For Y2GaInO6 (P-6m2), we want the strain along [11-20] under uniaxial stress that gives a volume per atom of 13.20 Å³ within 0.01 Å³. Calculations with PBEsol in the unnamed code settle this. Keep in mind that runs can be done only at -1, 0, +1 and +2 %.

The search begins with a run at +2 %, which gives 13.24 Å³. Because stretching a crystal usually gives it more volume, a value that is too high calls for 0 % next. This run gives 13.16 Å³. A straight line through the last two runs reaches the target at about +1.0 %. The nearest available setting is +1 %, which gives 13.20 Å³. This result is close enough to 13.20 Å³, so we stop here.

The table below lists every run described above, in the order in which it was made.

```
strain (%),volume per atom (Å³)
2,13.24
0,13.16
1,13.20
```